This search varies the pressure for HgSnPb2 (Cm) until its lattice parameter a comes within 0.010 Å of 6.103 Å. Each run uses r2SCAN in the unnamed code. Runs are possible only at 0, 1.5, 3, 4.5 and 6 GPa.

A run at 0 GPa opens the search with 6.171 Å. Because pressure usually shortens the lattice parameters, a value that is too high calls for a step toward 3 GPa. That run yields 6.061 Å.

By a straight line through the two latest runs, the target falls at about 1.9 GPa. The closest setting, 1.5 GPa, yields 6.108 Å. That is within the tolerance. The search ends after three runs.